At what biaxial strain in the (0001) plane does Hf5Ga3 (P6_3/mcm) arrive at a mean nearest-neighbour distance of 2.7461 Å, give or take 0.0030 Å? The search below answers this with PBEsol calculations in GPAW. Because runs can only be performed at -0.8, 0, +0.8 and +1.6 %, the question comes down to choosing among these settings.

A first calculation at 0 % yields 2.7517 Å. So far the result is too high. Physics offers a guide here: stretching a crystal usually moves its atoms apart. Following that hint, the next run uses -0.8 % and yields 2.7363 Å. The search closes without a match. The target of 2.7461 Å lies between the results for -0.8 % and 0 %, two adjacent settings, but both miss by more than the tolerance allows. Of the pair, 0 % comes nearest with 2.7517 Å. Interpolating linearly between them puts the target at about -0.29 %.